**Matching a target degree of spin polarisation near the Fermi level among crystals of space group Pm-3n**

Among 9 crystals of space group Pm-3n, which one comes to a degree of spin polarisation near the Fermi level of 36 %, within 2 %? To find out, PBEsol calculations are run in the unnamed code, one crystal at a time. The mean atomic mass of each candidate is already known and is listed below.

```
candidate,mean atomic mass (u)
V3Cu,54.1
V3Al,45.0
V3Ga,55.6
Mn3As,59.9
Fe3As,60.6
Co3As,62.9
Fe3Si,48.9
Mn3Ga,58.6
Mn3Ge,59.4
```

For crystals of space group Pm-3n, earlier results suggest that mean atomic mass and degree of spin polarisation near the Fermi level rise together: a higher mean atomic mass usually means a higher degree of spin polarisation near the Fermi level. This is how the candidates are chosen.

Candidate 1 is V3Ga. The calculation gives 2 %.

Below the target. Next is Co3As, with a mean atomic mass of 62.9 u, which is higher. The calculation gives 75 %.

That is above the target, so the next candidate has a lower mean atomic mass: Mn3Ge, at 59.4 u. It gives 42 %.

The linear estimate from the last two results is a mean atomic mass of about 58.8 u. The closest remaining candidate is Mn3Ga (58.6 u). It gives 32 %.

No crystal was found. Over four runs, the results narrowed the expected mean atomic mass to the range from 58.6 u to 59.4 u, and the rule used for the search points to the same range. None of the remaining candidates has a mean atomic mass there. Mn3Ga came closest, with 32 %.